The search ran over 13 crystals that contain nitrogen, looking for a band gap of 1.3 eV within 0.2 eV. Candidates were calculated one after another with TASK in VASP 6.6.1. Before any of this, the crystal structures had been relaxed with HSE06.

We already had the mean atomic mass for each candidate, as the table below shows.

```
candidate,structure,mean atomic mass (u)
Ge3N4,P6_3/m,39
AlGaIn2N4,Cmmm,48
Sn3N4,P6_3/m,59
YSc2InN4,P2/m,44
Si2N2O,Cmc2_1,20
SiGe5N8,Pm,36
Si3Ge3N8,C2,30
AlN,zinc blende,20
Ba3ZnN2O,P4/mmm,74
TaNO,P2_1/c,70
Ga3PN2,Cmc2_1,45
Si3N4,P6_3/m,20
AlCdNO,Pmc2_1,42
```

The choice was guided by earlier results for crystals that contain nitrogen, where those with a higher mean atomic mass mostly had a smaller band gap.

First up was AlN. Its band gap was 4.7 eV.

Since the result was above the target, we moved to a higher mean atomic mass and took AlGaIn2N4 (48 u), which gave 1.8 eV.

A straight line through the last two results put the target at a mean atomic mass of about 53 u. Of the crystals left, Sn3N4 came nearest, with 59 u, and it gave 1.3 eV.

We stopped at Sn3N4, with 1.3 eV, close enough to 1.3 eV and reached after three runs.